# Matching a given effective electron mass among crystals that contain aluminium

Among 8 crystals that contain aluminium, the one with an effective electron mass of 0.288 mₑ, within 0.050 mₑ, is sought. Candidates are calculated one after another with PBEsol, using VASP. These calculations used structures relaxed in advance with PBE.

The band gap of each candidate, known from earlier calculations, is listed in the following table.

```
candidate  structure  band gap (eV)
AlInO3          R-3c          1.932
YAl3B2N6        P3m1          2.270
AlInS3           R3c          1.324
BaHfAl2O6       Imm2          3.771
Sc2AlBiO6         R3          2.748
AlInCdO4         R3m          0.883
ScAlB2N4       P-42m          2.039
BeAl2O4       P2_1/m          4.221
```

Previous results for crystals that contain aluminium show band gap and effective electron mass rising together in most cases, those with a larger band gap having a larger effective electron mass. This was used to direct the search.

1. The search begins with Sc2AlBiO6, which gives 0.997 mₑ.
2. Since the result is too high, AlInS3 is chosen next for its smaller band gap of 1.324 eV. Its calculated value is 0.127 mₑ.
3. A linear estimate from the last two results places the target near a band gap of 1.588 eV. The closest remaining candidate is AlInO3 (1.932 eV), which gives 0.257 mₑ.

Its value lies within the tolerance, and it is thus the crystal sought.